### Search over strain along [0001] under uniaxial stress for a target minimum direct gap in Y2SeO2 (P-3m1)

Goal: find the strain along [0001] under uniaxial stress at which Y2SeO2 (P-3m1) has a minimum direct gap of 2.190 eV within 0.010 eV, using PBEsol calculations in Elk. Before the calculations, each structure was relaxed with PBE. Sampling is restricted to -2, -1, 0, +1 and +2 %, with nothing in between.

A first calculation at 0 % returns 2.331 eV. Since the value is too high and a single run cannot tell the direction, +2 % is tried next, giving 2.184 eV. This falls within the tolerance, so the search for 2.190 eV ends with two runs.